The goal: among 17 crystals that contain copper, find a formation energy of −0.4747 eV/atom. Within 0.0400 eV/atom is fine. The formation energy comes from rVV10, run in VASP, candidate by candidate. The table below shows the mean nearest-neighbour distance for each candidate. We have these from earlier calculations.

```
candidate   structure  mean nearest-neighbour distance (Å)
InCuS            Pma2                                 2.34
CoCu2Au         F-43m                                 2.61
ZrCu           P4/nmm                                 2.75
CrCoCuS4         P222                                 2.19
HfCdCu2O4        P4mm                                 2.12
InCuO            Pma2                                 1.99
TlCuSe2         I-42d                                 2.53
MgCd3Cu2O6       P4mm                                 2.12
Ta2Al3Cu         R-3m                                 2.64
TiCu2Au         F-43m                                 2.69
CuSnO2           P4mm                                 2.06
CuIrWMo          Pmm2                                 2.73
InCu2Au         F-43m                                 2.78
CuSnO2             Cm                                 1.99
CrCu2S4         P-42m                                 2.19
CuBSe2          I-42d                                 2.19
CuSnO2         P4/nmm                                 2.05
```

For crystals that contain copper, a larger mean nearest-neighbour distance mostly goes with a higher formation energy. That is what earlier results show. So it guides our choice.

1. Let's begin with InCuO. We get −0.6022 eV/atom.
2. Below target. Next is CuSnO2 (P4mm), whose mean nearest-neighbour distance is larger, at 2.06 Å. We get −0.9814 eV/atom.
3. With CuSnO2 (P4mm) we drifted away from the target. So there's more to it than the mean nearest-neighbour distance. Let's continue. With the value too low, the next choice is InCuS, whose mean nearest-neighbour distance of 2.34 Å is larger. The calculation gives −0.1949 eV/atom.
4. The value is too high, so we move to a smaller mean nearest-neighbour distance. We take CrCoCuS4 (2.19 Å) and get −0.5136 eV/atom.

So this is the crystal we were looking for.